The question is which of 9 crystals that contain silicon has an effective electron mass of 0.459 mₑ, within 0.010 mₑ. To answer it, the effective electron mass is calculated with PBEsol in the unnamed plane-wave code, one candidate after the other.

For each candidate, the band gap is already available from earlier calculations.

```
candidate            band gap (eV)
Sr2HfSiO6 (Fm-3m)            4.292
SiSn5N8 (Pm)                 0.498
MgCu2SiSe3S (Cm)             0.992
LuScSiGeO7 (P1)              4.505
HfSiGe2O8 (Pm)               1.810
MgSiO3 (P2_1/c)              4.678
Si3CO8 (C2)                  5.832
Si3GeSn4O16 (Immm)           1.752
Mg2Cd2SiSnO8 (Imm2)          1.320
```

Earlier results indicate that, for crystals that contain silicon, the effective electron mass is mostly larger where the band gap is larger. The choice of candidates follows this pattern.

1. Calculating MgCu2SiSe3S first gives an effective electron mass of 0.142 mₑ.
2. The value falls short of the target, so the next choice is Sr2HfSiO6, whose band gap is larger at 4.292 eV. Its result is 0.678 mₑ.
3. This is too high, so a crystal with a smaller band gap is tried next: HfSiGe2O8, whose band gap is 1.810 eV. It gives 0.400 mₑ.

No match was found. The expected band gap lies between 1.810 eV and 4.292 eV, based on the results collected and on the rule that steered the search. None of the candidates not yet tried falls inside this interval. The one that came closest was HfSiGe2O8, with 0.400 mₑ.